**Picking a crystal from crystals that contain germanium by its mean nearest-neighbour distance**

Target: a mean nearest-neighbour distance of 2.337 Å, with a tolerance of 0.030 Å. Candidates: 14 crystals that contain germanium. Each is calculated in turn with PBE in VASP.

Here are the candidates with their known mean atomic masses:

| candidate | mean atomic mass (u) |
|---|---|
| ZrSi2GeO8 (Pm) | 29.0 |
| SiGe2Pb (I-42d) | 95.1 |
| ZnCuGe2O6 (R3) | 37.0 |
| Ti2Pt2SiGe (Pmn2_1) | 97.8 |
| W2SiGeO8 (Cmm2) | 49.7 |
| ZrSiGe2S8 (Immm) | 43.4 |
| ZrHfCo4Ge4 (Cmmm) | 79.6 |
| Si6GeC (Pm) | 31.6 |
| GeSn2Te2Se (P-3m1) | 107.4 |
| Ge3Pb (P6_3mc) | 106.3 |
| Si8GePb (R3m) | 50.5 |
| NiPdSiGe (Pm) | 66.5 |
| Ni6Si2Ge (P-6) | 53.4 |
| Si5Ge2C (Pm) | 37.2 |

Earlier results for crystals that contain germanium point to a trend. A higher mean atomic mass mostly comes with a larger mean nearest-neighbour distance, so we pick candidates accordingly.

First up is SiGe2Pb, which gives 2.523 Å. The value is above the target. A lower mean atomic mass is therefore sought, and ZrHfCo4Ge4 (79.6 u) is calculated next, giving 2.438 Å. A straight line through the last two results puts the target at a mean atomic mass of about 61.2 u. Of the remaining candidates, NiPdSiGe comes closest, with 66.5 u, and gives 2.381 Å. A linear estimate based on the last two results gives a mean atomic mass of about 56.4 u. The closest remaining candidate, Ni6Si2Ge with 53.4 u, gives 2.348 Å. That matches the target within the tolerance. This crystal is the one we were looking for.